We determine the pressure at which the lattice parameter c of Hf3Si3N8 (C2) reaches 6.3512 Å within 0.0100 Å, using MACE-MPA-0+D3(BJ) calculations in MACE. Calculations are available only at the following settings: 0, 5, 10 and 20 GPa.

The first setting, 0 GPa, yields 6.5494 Å.

The result so far is too high. Given that pressure usually shortens the lattice parameters, 10 GPa is chosen next and yields 6.4230 Å.

The linear estimate is 15.7 GPa. The nearest setting, 20 GPa, is calculated next and gives 6.3538 Å.

As this is within tolerance of the target value, no further runs are needed.